Looking for a target shear modulus among crystals that contain oxygen

Take 13 crystals that contain oxygen. We're looking for a shear modulus of 65 GPa, to within 3 GPa. We compute one candidate at a time, with MACE-MPA-0 in MACE.

We already know the volume per atom of each candidate from earlier calculations. Here they are.

| candidate | volume per atom (Å³) |
|---|---|
| Hf4Hg3SnO12 (Im-3) | 13.38 |
| YAlGaBiO6 (R3) | 11.60 |
| YTlO3 (R32) | 15.02 |
| TiSiN2O (Cm) | 13.20 |
| La2Tl2Sb2O (Imm2) | 29.00 |
| CaZrMoO6 (P312) | 14.10 |
| Si2GeSn3O12 (P2) | 14.97 |
| MgHfO3 (Pnma) | 11.49 |
| CaTaO3 (cubic perovskite) | 13.00 |
| BaTeO4 (I4_1/a) | 17.96 |
| Zn7CdO8 (Amm2) | 12.91 |
| TaVO4 (P-42_1m) | 11.53 |
| SnPbB2O6 (R-3) | 12.55 |

We look at earlier results for crystals that contain oxygen. Those with a larger volume per atom mostly show a lower shear modulus. So we choose with that in mind.

Let's begin with SnPbB2O6. We get 46 GPa. Too low. So next we want a smaller volume per atom. That's TaVO4, at 11.53 Å³. It gives 90 GPa. Above target. Next is YAlGaBiO6, whose volume per atom is larger, at 11.60 Å³. We get 71 GPa. Here is where the search stands after three runs. Going by the results and the rule that guided us, the crystal we want should have a volume per atom between 11.60 Å³ and 12.55 Å³. No candidate left to try sits in that window. The closest result was for YAlGaBiO6, with 71 GPa.